We look for a density of 20.4 g/cm³, within 0.3 g/cm³, among 11 crystals that contain rhodium. Each candidate gets its own PBEsol calculation in the unnamed plane-wave code. The mean atomic mass is known for every candidate. It is given below:

| candidate | structure | mean atomic mass (u) |
|---|---|---|
| Co3Rh2Ir | Cm | 96 |
| Rh9Mo | P-6m2 | 102 |
| CoAu2Rh | C2/m | 139 |
| Al2CuRh | Heusler | 55 |
| Cr3Rh | Pm-3n | 65 |
| LuMnRh2 | Heusler | 109 |
| AlRh | CsCl type | 65 |
| NaLi2Rh3O6 | C2/m | 37 |
| Al2RhIr | Heusler | 87 |
| Pt5Rh | P4/mmm | 180 |
| AlRh | P3m1 | 65 |

We rely on a trend seen in crystals that contain rhodium. There, the density is mostly higher when the mean atomic mass is higher. The trend applies only to crystals that contain rhodium.

The search begins with Co3Rh2Ir. The result is 13.0 g/cm³.

The result is below the target, so we pick a crystal with a higher mean atomic mass. This is Pt5Rh, with 180 u. It yields 20.2 g/cm³.

This crystal is the one we were looking for. The search ends after two runs.